Selection by volume per atom within a set of crystals of space group P4/mmm that contain oxygen

This search covers 11 crystals of space group P4/mmm that contain oxygen. The target is a volume per atom of 14.64 Å³, within 0.20 Å³. SevenNet-l3i5 calculations in SevenNet 0.13.0 are run for one candidate at a time.

For every candidate, the mean atomic mass is known in advance. It is listed below.

| candidate | mean atomic mass (u) |
|---|---|
| KTaSO2 | 57 |
| Ba3TaPb2O9 | 77 |
| TaAlGe2O6 | 45 |
| Ba3ZrNb2O9 | 56 |
| SrCaPb2O6 | 64 |
| Sr2TiPbO6 | 53 |
| BaRu2SnO6 | 55 |
| SrCa2Zr3O9 | 39 |
| SrCaSn2O6 | 46 |
| ZrTi2Pb3O9 | 64 |
| SrAl2PbO6 | 44 |

Earlier results for crystals of space group P4/mmm that contain oxygen show that those with a higher mean atomic mass mostly have a larger volume per atom. This trend guides the choice of candidates.

Candidate one is Sr2TiPbO6. Its calculated volume per atom is 13.94 Å³.

The target is higher than this result. A candidate with a higher mean atomic mass is therefore chosen. KTaSO2, at 57 u, gives 16.26 Å³.

The target is estimated at a mean atomic mass of about 54 u by a straight line through the last two points, and BaRu2SnO6, with 55 u, is the closest remaining choice. It gives 12.89 Å³.

This is too low. A crystal with a higher mean atomic mass is next: Ba3ZrNb2O9, with 56 u. It gives 14.70 Å³.

The tolerance is met by this crystal. The search took four runs in total.